# Matching a desired density within a set of crystals of space group P-3m1

Our question is which of 16 crystals of space group P-3m1 has a density equal to 2.68 g/cm³, within a tolerance of 0.40 g/cm³. We answer it by calculating one candidate at a time, with LAK in VASP.

The table below gives the mean atomic mass of each candidate, which is known in advance.

```
candidate  mean atomic mass (u)
Al3Ni2Rh                   50.2
SnPb2S3                   104.9
HfV2C3                     52.7
CaCd2As2                   82.9
ScAl2GaO6                  26.5
ZrTa2C3                    81.5
CaAl2Ge2                   47.9
VMoC2                      42.7
Ca3SeO2                    38.5
YAl2Ge2                    57.6
SiGe                       50.4
Ga3Pt2                    119.9
TiTaW2                    149.1
SrAl2Si2                   39.6
Ni2RuSi6                   43.0
SnSiO4                     35.1
```

Among crystals of space group P-3m1, a higher mean atomic mass has mostly gone together with a higher density in earlier results. This helps us decide which candidate to try next. Our starting candidate is TiTaW2, whose density is found to be 14.55 g/cm³. The result exceeds the target. Following the rule of thumb, we move to a lower mean atomic mass and calculate SnSiO4, whose mean atomic mass is 35.1 u. The result is 2.67 g/cm³. This crystal therefore meets the target of 2.68 g/cm³, and the search is complete. It took two runs.